**Screening crystals that contain indium for a chosen Young's modulus**

Among 13 crystals that contain indium, I searched for one with a Young's modulus within 10.00 GPa of 58.49 GPa, calculating the candidates one at a time with PET-OMAD-S in UPET.

The following table shows, for every candidate, the mean nearest-neighbour distance known from earlier calculations.

```
candidate        mean nearest-neighbour distance (Å)
Sc2InN3 (P-3m1)                                2.247
In3Au2Sn (R-3m)                                2.832
NbInC2 (P6_3mc)                                2.053
InAsO4 (I4_1/a)                                1.820
AlIn2P3 (I-4m2)                                2.461
GaInSbN (Pm)                                   2.163
In4AsP3 (Cc)                                   2.555
In4SbAs2P (Cm)                                 2.616
Al3InP4 (I-42m)                                2.387
VInCd2As4 (I-4)                                2.458
InPt5P (P4/mmm)                                2.530
ScAlInN3 (C2/c)                                2.131
AlInBSb3 (Imm2)                                2.528
```

For crystals that contain indium, earlier results indicate that a larger mean nearest-neighbour distance mostly goes with a smaller value of Young's modulus, and I chose the candidates with this in mind. My first calculation was for Sc2InN3. The result is 288.06 GPa. The result lies above the target, so the next candidate was In3Au2Sn, with a larger mean nearest-neighbour distance of 2.832 Å. Its result is 35.06 GPa. Too low, so I looked for a smaller mean nearest-neighbour distance and took In4SbAs2P (2.616 Å). The result is 61.24 GPa. This crystal is the one I was looking for.